Finding a crystal with a chosen ionisation energy among films with (010) faces

Target: ionisation energy of 6.50 eV ± 0.07 eV among 9 films with (010) faces. Candidates are calculated one by one with HSE06@PBE in GPAW 26.7.0. All geometries come from a prior relaxation with PBEsol.

From earlier calculations, the band gap of each candidate is known:

```
candidate,crystal structure,film,band gap (eV)
AlGa3As2P2(010),Cm,3.9 Å,2.5
Na2LiN3O6(010),Imm2,10.3 Å,4.3
Ga2SeS2(010),Cc,6.6 Å,2.9
Ge2BiSbTe5(010),Cm,12.1 Å,1.0
Rb4PdPtC4(010),C2/m,8.0 Å,1.6
MgSnO2(010),P2_1/m,3.6 Å,2.8
Si2Ge(010),Imma,"5.8 Å, H-capped",2.0
Ga4SbAsP2(010),Cm,8.0 Å,1.6
Sn2S3(010),Pnma,5.7 Å,2.4
```

Among films with (010) faces, a larger band gap has mostly gone with a higher ionisation energy in earlier results. The search uses this to pick candidates.

The search starts at Ge2BiSbTe5(010), which gives an ionisation energy of 4.84 eV. Too low, so a crystal with a larger band gap is next: AlGa3As2P2(010) (band gap 2.5 eV). It gives 5.91 eV. Below target. Next is MgSnO2(010), with a larger band gap of 2.8 eV: 5.51 eV. MgSnO2(010) does not follow the trend in band gap and moves away from the target. Proceeding with the remaining candidates. To bring the value up, Na2LiN3O6(010) is chosen for its larger band gap (4.3 eV). Result: 6.48 eV. The result is close enough to 6.50 eV, and the search ends with this crystal.